We asked at which share of S replaced by Se the lattice parameter a of ZnS (wurtzite) reaches 3.8741 Å, to within 0.0100 Å, and answered this with PBEsol calculations in the unnamed code. Only the settings 0, 16.7, 50, 83.3 and 100 % are accessible in these calculations.

A first run at 100 % gives 3.9762 Å. Because the first run was made at an extreme setting and its value came out too high, the search can move in one direction only. With 50 %, the result is 3.8780 Å. This value is close enough to the target of 3.8741 Å, and no further runs are needed.